### Determination of the biaxial strain in the (001) plane that yields a prescribed density in ZnO (rock salt)

At which biaxial strain in the (001) plane does the density of ZnO (rock salt) come to 7.173 g/cm³, within 0.006 g/cm³? This is determined below with LDA in the unnamed code. The settings considered here are restricted to -1, -0.5, 0, +0.5 and +1 %.

The first run, at 0 %, yields 7.229 g/cm³. It is known that stretching a crystal usually lowers its density. With the current value too high, the calculation was therefore repeated at +0.5 %, which yielded 7.199 g/cm³. From a straight line through the two most recent results, the target is expected at about +0.93 %. The run is made at +1 %, the nearest available setting, and gives 7.169 g/cm³. This lies within the tolerance, and the search was concluded after three runs.